The goal is a volume per atom of 20.63 Å³ for KAg2PS4 (I-42m), with a tolerance of 0.10 Å³. We vary the pressure and calculate each case with PET-MAD-S 1.6 in UPET 0.3.1. Runs can only be made at 0, 2, 4 and 6 GPa.

The first run, at 0 GPa, gives 22.65 Å³. Here the result is too high. Since pressure lowers the volume per atom, we can tell where to look rather than guess. The next run uses 2 GPa, and it yields 21.55 Å³. A straight line through the last two runs reaches the target at about 3.7 GPa. The nearest available setting is 4 GPa, which gives 20.66 Å³. That value is near enough to the target, so we stop after three runs.